Selecting from films with (100) faces that contain oxygen by electron affinity

We search 11 films with (100) faces that contain oxygen for an electron affinity of 4.95 eV, within 0.20 eV, with one r2SCAN calculation in GPAW per candidate. From earlier calculations, the candidates have the following band gaps.

| candidate | crystal structure | film | band gap (eV) |
|---|---|---|---|
| NaSbO3(100) | Pnma | 11.0 Å | 1.5 |
| Hf2N2O(100) | C2/m | 17.7 Å | 2.4 |
| Na2TeO3(100) | Pma2 | 5.3 Å | 3.1 |
| ZrGeO4(100) | Cmmm | 13.1 Å | 1.6 |
| Al2O3(100) | C2/m | 11.6 Å | 5.3 |
| SiO2(100) | rutile | 10.5 Å | 5.7 |
| ZrO2(100) | C2/m | 6.3 Å | 4.8 |
| Zn2CdO3(100) | Cmc2_1 | 10.1 Å | 1.2 |
| SnSiO4(100) | Pmn2_1 | 8.9 Å | 1.1 |
| Mg5ZnO6(100) | C2/m | 6.3 Å | 3.7 |
| InHO2(100) | Pmn2_1 | 10.0 Å | 2.2 |

Among films with (100) faces that contain oxygen, a larger band gap has mostly gone with a smaller electron affinity in earlier results. The choice is guided by this.

We start with Al2O3(100), whose electron affinity comes out as 1.90 eV. Too low. The next candidate has a smaller band gap: Hf2N2O(100), at 2.4 eV, gives 2.61 eV. This is too low, so a crystal with a smaller band gap follows: SnSiO4(100) (1.1 eV), which gives 5.58 eV. Linearly, the last two results point to a band gap of about 1.4 eV. Among the remaining candidates, NaSbO3(100) (1.5 eV) is closest. It gives 4.96 eV. It is thus the crystal sought, identified after four runs.